Finding the pressure that gives Sn2AsF (Pmn2_1) the wanted density

Question: at which pressure does Sn2AsF (Pmn2_1) reach a density of 5.604 g/cm³, to within 0.010 g/cm³? The answer comes from rev-vdW-DF2 calculations run in Quantum ESPRESSO. We only have calculations at 0, 0.5, 1 and 1.5 GPa, so those are the settings to choose from.

A first calculation at 0 GPa comes out at 5.410 g/cm³.

So far the result is too low. We know that pressure raises the density, so the search moves to 1 GPa. That run gives 5.607 g/cm³.

This lands within the tolerance around the target of 5.604 g/cm³, so no further runs are needed.

Between the runs, an interpolated estimate for exactly 5.604 g/cm³ is about 0.985 GPa.